This search looked among 8 films that contain nitrogen for one with an ionisation energy of 5.6 eV, within 0.1 eV. Candidates were calculated one after another using r2SCAN in VASP 6.6.1. Before the search, the mean nearest-neighbour distance of each candidate was already known from earlier calculations:

```
candidate       crystal structure   film  mean nearest-neighbour distance (Å)
BaCSNCl(010)               P2_1/m  9.3 Å                                 1.96
Si2GeN4(010)               P2_1/m  7.4 Å                                 1.70
AlB2N3(010)                    Cc  4.0 Å                                 1.47
AlN(110)              zinc blende  7.7 Å                                 1.84
B4PN3(010)                     Cm  4.1 Å                                 1.56
Ga2PN(11-20)                  R3m  5.3 Å                                 2.01
Sc4InN5(010)                 Immm  4.5 Å                                 2.17
Al3AsPN(11-20)               P3m1  7.3 Å                                 2.10
```

In earlier results for films that contain nitrogen, those with a larger mean nearest-neighbour distance mostly had a lower ionisation energy, and this trend guided the search.

1. Sc4InN5(010) was taken as the first candidate. Its ionisation energy was 4.0 eV.
2. Being too low, this pointed to a crystal with a smaller mean nearest-neighbour distance. The choice was B4PN3(010), with 1.56 Å, and it gave 6.0 eV.
3. The straight line through the two latest results met the target at a mean nearest-neighbour distance of about 1.68 Å, and Si2GeN4(010), at 1.70 Å, was the nearest candidate left. It gave 6.0 eV.
4. Since the value was too high, AlN(110) was calculated next, as its mean nearest-neighbour distance of 1.84 Å was larger. The result was 5.6 eV.

The search ended here, since this crystal was the one being looked for.